The aim here is to find the biaxial strain in the (100) plane at which the density of states near the Fermi level of In2B2AsP3 (Pmm2) reaches 0.044 states/eV per atom within 0.006 states/eV per atom, using PBEsol calculations in SIESTA. Runs are available at -1.5, 0, +0.75 and +1.5 % and at no other settings, which means the setting in question can only be one of these.

Starting at 0 %, the calculation gives 0.073 states/eV per atom. Since the value is too high and one run cannot indicate the direction, a second calculation is carried out at +0.75 %, with a result of 0.109 states/eV per atom. The change took the value further from the target, so the next setting, -1.5 %, lies on the other side. It gives 0.045 states/eV per atom. Since the value is within the tolerance, the search ends at this run, having used three runs in total.